Of 11 point defects in crystals that contain tellurium, one with a maximum gap near the Fermi level of 0.204 eV, within 0.030 eV, is sought. Each candidate is calculated in turn with PBEsol in GPAW.

Earlier calculations give the following values of distance to the site's neighbours for the candidates.

```
candidate,crystal structure,defect,mean distance to neighbours (Å)
MgZnCd2Te4,I-4,25% Bi,2.799
Ge2TeS,Cm,"B-doped, cell of 36 atoms",2.603
MgCdTe2,R3m,"P-doped, +0.75% biaxial strain in the (0001) plane, cell of 28 atoms",2.509
MgCd4Te4Se,Cm,8.33% Sb,2.741
CdHg2Te3,C2,8.33% Bi,2.799
InBi2SbTe6,–,"Zr-doped, sheet, cell of 20 atoms",2.898
MoTeS,–,"Br-doped, sheet, cell of 36 atoms",2.593
GeTe,R3m,"As-doped, +1.6% biaxial strain in the (0001) plane, cell of 32 atoms",2.808
WTe2,–,"As-doped, sheet, cell of 36 atoms",2.559
Ge2TeSe,Cm,11.1% Sb,2.872
BiSb3Te5Se,–,"20% P, sheet",2.643
```

Trend for point defects in crystals that contain tellurium from earlier results: larger distance to the site's neighbours, mostly smaller maximum gap near the Fermi level. The candidates are chosen accordingly.

1. First candidate: MgZnCd2Te4 with 25% Bi, with a maximum gap near the Fermi level of 0.547 eV.
2. Too high, so a crystal with a larger distance to the site's neighbours is next: Ge2TeSe with 11.1% Sb, with distance to the site's neighbours 2.872 Å. It gives 0.290 eV.
3. The linear estimate for the distance to the site's neighbours is about 2.896 Å, and of the remaining candidates Zr-doped InBi2SbTe6 comes nearest, with 2.898 Å. It gives 0.216 eV.

This crystal is the one sought, and the search ends.